## The density of crystals that contain hydrogen and a search for a chosen value

Suppose we want a crystal with a density of 5.80 g/cm³, give or take 0.10 g/cm³, among 11 crystals that contain hydrogen. We calculate the density of the candidates one by one with PBEsol, using GPAW 26.7.0. We do not need to calculate the mean atomic mass, because it is already known for all candidates, and the table lists it.

<table>
<tr><th>candidate</th><th>mean atomic mass (u)</th></tr>
<tr><td>Mg2GeH2O5 (Imm2)</td><td>20.3</td></tr>
<tr><td>GeH4 (Cmcm)</td><td>15.3</td></tr>
<tr><td>BaInCuH6 (F-43m)</td><td>35.7</td></tr>
<tr><td>ZrZnH6 (R-3m)</td><td>20.3</td></tr>
<tr><td>YGaH2Se2 (Pmm2)</td><td>53.1</td></tr>
<tr><td>Sr3ZnHF7 (Amm2)</td><td>38.5</td></tr>
<tr><td>AlHSe2 (Pnma)</td><td>46.5</td></tr>
<tr><td>SrAlSiH (P3m1)</td><td>35.9</td></tr>
<tr><td>TiH2 (rutile)</td><td>16.6</td></tr>
<tr><td>AgH (wurtzite)</td><td>54.4</td></tr>
<tr><td>MgHCl (P6_3/mmc)</td><td>20.3</td></tr>
</table>

To choose among the candidates, we relied on a trend seen in earlier results for crystals that contain hydrogen: a higher mean atomic mass mostly goes with a higher density. Our first choice is AgH, with a calculated density of 8.30 g/cm³. The result is above the target. Following the rule of thumb, we turn to a lower mean atomic mass and try BaInCuH6 (35.7 u), which gives 4.72 g/cm³. Drawing a straight line through the last two results, we expect the target near a mean atomic mass of 41.3 u. The closest remaining candidate is Sr3ZnHF7 (38.5 u), which yields 4.31 g/cm³. With Sr3ZnHF7, the value went the wrong way, contrary to what the rule of thumb suggests. Evidently the mean atomic mass alone does not decide the outcome. We carry on. Since we are below the target, we look for a higher mean atomic mass. For YGaH2Se2 it is 53.1 u, and the result is 5.79 g/cm³. So this is the crystal that was sought, and the search ends at this point.